The question is which biaxial strain in its plane brings the band gap of TlI (single layer) to 3.240 eV, within 0.010 eV. Calculations with r2SCAN+rVV10 in VASP answer it. The available settings are 0, +1.5, +3 and +6 %. No others can be run.

Starting at +6 % yields 3.340 eV. The first setting lay at the edge of the range. The resulting value was too high. The search could only continue in one direction. It continued with +3 %. The value there is 3.237 eV. This matches the target within the tolerance. The search ends here. For an exact 3.240 eV, interpolation between runs suggests about +3.09 %.